Which of 14 films that contain aluminium has an ionisation energy of 5.7 eV, within 0.1 eV? To answer this, the ionisation energy is calculated with LDA in VASP for one candidate after another. Before these calculations, the structures were relaxed with r2SCAN.

Earlier calculations give the band gap of each candidate, as listed below.

```json
[
  {"candidate": "Al4GeO8(001)", "crystal structure": "C2/m", "film": "22.7 Å", "band gap (eV)": 2.156},
  {"candidate": "Al2GaIn2P5(11-20)", "crystal structure": "R3m", "film": "6.0 Å", "band gap (eV)": 0.603},
  {"candidate": "Al3InBAs5(11-20)", "crystal structure": "R3m", "film": "7.9 Å", "band gap (eV)": 0.944},
  {"candidate": "Al2O3(11-20)", "crystal structure": "R3m", "film": "9.0 Å", "band gap (eV)": 3.360},
  {"candidate": "AlGa2Sb2As(11-20)", "crystal structure": "P3m1", "film": "8.5 Å", "band gap (eV)": 0.745},
  {"candidate": "Al2SiGeO7(010)", "crystal structure": "Cm", "film": "11.8 Å", "band gap (eV)": 2.904},
  {"candidate": "Al3GaP2N2(11-20)", "crystal structure": "P3m1", "film": "8.7 Å", "band gap (eV)": 0.917},
  {"candidate": "Al2In3As5(11-20)", "crystal structure": "R3m", "film": "8.4 Å", "band gap (eV)": 1.091},
  {"candidate": "AlGaSbAs(11-20)", "crystal structure": "P3m1", "film": "8.4 Å", "band gap (eV)": 1.022},
  {"candidate": "Al4As3P(010)", "crystal structure": "Cm", "film": "7.9 Å", "band gap (eV)": 1.748},
  {"candidate": "TaAlO4(110)", "crystal structure": "I4_1md", "film": "6.9 Å", "band gap (eV)": 3.263},
  {"candidate": "AlGa2As3(010)", "crystal structure": "Cmc2_1", "film": "10.4 Å", "band gap (eV)": 1.127},
  {"candidate": "GaAlAs2(11-20)", "crystal structure": "P3m1", "film": "16.0 Å", "band gap (eV)": 1.061},
  {"candidate": "ScAlN2(110)", "crystal structure": "P4/mmm", "film": "10.7 Å", "band gap (eV)": 1.187}
]
```

In earlier results for films that contain aluminium, the band gap and the ionisation energy mostly rise together, so that a larger band gap tends to mean a higher ionisation energy. The candidates are picked with this in mind. Starting with Al3InBAs5(11-20), the calculated ionisation energy is 5.3 eV. The result is below the target. We therefore move to a crystal with a larger band gap, namely ScAlN2(110) (1.187 eV), which gives 3.9 eV. The result for ScAlN2(110) moved away from the target, against the rule of thumb, so the band gap does not settle the matter on its own. The search continues. Since the value is too low, the next choice is Al4GeO8(001), with a larger band gap of 2.156 eV. The result is 6.9 eV. A linear estimate from the last two results places the target near a band gap of 1.768 eV. The closest remaining candidate is Al4As3P(010) (1.748 eV), which gives 5.8 eV. This is the crystal the search was looking for.